### Locating the shear strain between [0001] and [1-100] at which GaAs (wurtzite) attains a required minimum direct gap

At which shear strain between [0001] and [1-100] does the minimum direct gap of GaAs (wurtzite) come to 1.02 eV within 0.01 eV? This was determined from a series of r2SCAN+D4 calculations performed with VASP. Runs are available at 0, +1.8, +3.6 and +5.4 % and at no other settings.

The initial setting of 0 % results in 1.04 eV. Since the first run was made at an extreme setting and the value obtained was too high, the remaining settings all lie on one side. Of these, +1.8 % is the next, and it gives 1.02 eV. This lies within the tolerance, and the search ends here.